**Screening films that contain indium by surface energy**

There are 12 films that contain indium to choose from, and the one wanted has a surface energy of 0.40 J/m², to within 0.04 J/m². Its surface energy is found by calculations with SevenNet-0 in SevenNet, done for one candidate after another. The table below lists the mean nearest-neighbour distance of each candidate, taken from earlier calculations.

| candidate | crystal structure | film | mean nearest-neighbour distance (Å) |
|---|---|---|---|
| ScIn2Cu3O6(010) | C2/m | 4.9 Å | 1.892 |
| AlInO3(10-10) | P6_3/mmc | 5.6 Å | 1.909 |
| Al2GaInN4(010) | Cm | 8.1 Å | 1.904 |
| AlIn2SbP2(100) | I4mm | 7.4 Å | 2.521 |
| YScInN3(110) | I4mm | 7.1 Å | 2.272 |
| AlInSbP(11-20) | P3m1 | 6.4 Å | 2.519 |
| GaIn2As2P(11-20) | P3m1 | 4.2 Å | 2.501 |
| AlIn2AsP2(11-20) | P3m1 | 4.2 Å | 2.453 |
| ScAlInN3(11-20) | P3m1 | 9.4 Å | 2.011 |
| InCu3O2(0001) | R-3m | 9.7 Å | 1.938 |
| In4CuAg(100) | I422 | 13.8 Å | 2.820 |
| Ga2InSb2As(11-20) | P3m1 | 4.3 Å | 2.579 |

Among films that contain indium, the surface energy has mostly been found to decrease as the mean nearest-neighbour distance becomes larger in earlier results, so this helped decide which candidate to try next.

The first calculation is for Ga2InSb2As(11-20) and gives 0.31 J/m². The result lies below the target, so GaIn2As2P(11-20) is tried next, as its mean nearest-neighbour distance is smaller (2.501 Å). It gives 0.40 J/m². Since this lies within the tolerance, this crystal is the one being searched for.